Calculations with PBEsol in VASP were used to find the pressure that brought the density of ScAlMgO4 (R3m) to 3.575 g/cm³, within 0.008 g/cm³. We could run the calculations at 0, 2, 4 and 8 GPa, and at no other settings.

A first calculation at 0 GPa gave 3.531 g/cm³. Since the value was too low and pressure raises the density, the setting was moved to 4 GPa. That run gave 3.610 g/cm³.

The last two results, joined by a straight line, put the target near 2.2 GPa. The next run was at 2 GPa, the closest available, and gave 3.571 g/cm³. The search ended here, since the result was inside the tolerance. Total: three runs.